To find the isotropic strain at which the pressure of CdSe (zinc blende) comes to -1.7 GPa (within 0.1 GPa), I did a series of PBEsol calculations with the unnamed plane-wave code. Only -1.98, -0.3, +1.21, +1.46, +4.09 and +4.66 % are available as settings for these runs.

I started at +1.46 %, which gave -2.0 GPa.

With the current value too low, and given that compressing the lattice raises the pressure, the sensible next step was -0.3 %. It produced 0.5 GPa.

Drawing a straight line through the last two results puts the target near +1.25 %, so I went to the closest setting, +1.21 %, and got -1.7 GPa.

Since that falls inside the tolerance, no further runs were needed. In total it took three runs.